## Finding the crystal among crystals of space group P-43m that contain tellurium with the wanted longitudinal speed of sound

Among 12 crystals of space group P-43m that contain tellurium, we are looking for a longitudinal speed of sound of 3.189 km/s, within 0.050 km/s, calculating one candidate after another with PET-OMAD-S in UPET. Earlier calculations already give the volume per atom of each candidate, listed below.

| candidate | volume per atom (Å³) |
|---|---|
| Zn4Te3Se | 26.557 |
| ZnCd3Te4 | 32.580 |
| Cs4SnTe4 | 48.993 |
| Zn4Te3S | 25.636 |
| Cd4Te3S | 31.665 |
| Be3HgTe4 | 24.979 |
| Cu3SbTe4 | 24.058 |
| Zn4Te3O | 23.026 |
| MgCd3Te4 | 34.024 |
| CdHg3Te4 | 34.549 |
| Mg3ZnTe4 | 31.951 |
| Zn3BeTe4 | 26.456 |

For crystals of space group P-43m that contain tellurium, past results suggest that a lower longitudinal speed of sound usually comes with a larger volume per atom. We pick candidates with that in mind. Starting with ZnCd3Te4, we get a longitudinal speed of sound of 3.310 km/s. That is too high, so we moved to a crystal with a larger volume per atom: MgCd3Te4, at 34.024 Å³. It gives 3.203 km/s. That matches the target of 3.189 km/s, so this crystal is our answer and the search is done.